The aim was to find the biaxial strain in the (001) plane for which the volume per atom of AlFe (CsCl type) equals 12.11 Å³ to within 0.02 Å³. To this end, CHGNet 0.3.0 calculations were run with the chgnet package. The accessible settings are restricted to -1.2, 0, +1.2 and +2.4 %, and no runs are possible at any other value.

Initially, +1.2 % was used, and 11.94 Å³ was obtained. So far the result is too low. It is known that stretching a crystal usually gives it more volume. Accordingly, +2.4 % is chosen as the next setting, and 12.10 Å³ is obtained. This lies within the tolerance, and the search is ended.